Which strain along [111] under uniaxial stress gives ZnAl2O4 (spinel) a minimum direct gap of 3.74 eV, to within 0.01 eV? PBEsol runs in GPAW settle this. The accessible settings are limited to 0, +0.75, +1.5 and +2.25 %.

A first run at +1.5 % yields 3.81 eV.
The value is above the target, but one run cannot show the direction. At +0.75 % the result is 3.87 eV.
A linear estimate from the last two runs gives about +2.37 %. The next run uses the nearest setting, +2.25 %, and gives 3.74 eV.
That is within the tolerance. The search stops here, after three runs.